# Locating the strain along [010] under uniaxial stress at which W2Mo2Si5Ge3 (Pm) reaches a set density

For W2Mo2Si5Ge3 (Pm), we look for the strain along [010] under uniaxial stress at which the density equals 8.75 g/cm³ to within 0.01 g/cm³. Each run uses MACE-MPA-0 in MACE 0.3.16. The available runs cover 0, +1, +2 and +3 % and no other settings.

A first run at 0 % yields 8.94 g/cm³. Setting +1 % is tried next and gives 8.88 g/cm³. The choice follows from the last result being too high, since stretching a crystal usually lowers its density. A straight line through the last two runs reaches the target at about +3.2 %. The nearest available setting is +3 %, which gives 8.75 g/cm³. With this, the target is met and the search is complete.

Below, the runs described above are listed in the sequence in which they were made.

```
strain (%),density (g/cm³)
0,8.94
1,8.88
3,8.75
```